### The lattice parameter c of Zr4AlN3 (P6_3/mmc) as a function of pressure

Calculations with PBEsol, done in VASP 6.6.1, are used to find the pressure at which the lattice parameter c of Zr4AlN3 (P6_3/mmc) comes to 24.5460 Å, within a tolerance of 0.0200 Å. For reference, the available settings are 0, 2.5, 5, 7.5 and 10 GPa, and no others.

The search starts at 2.5 GPa, with a result of 24.7588 Å.

The current value is too high. From physics, pressure usually shortens the lattice parameters, so the search steps to 7.5 GPa. This gives 24.5484 Å.

The result meets the target within the tolerance, which ends the search after two runs.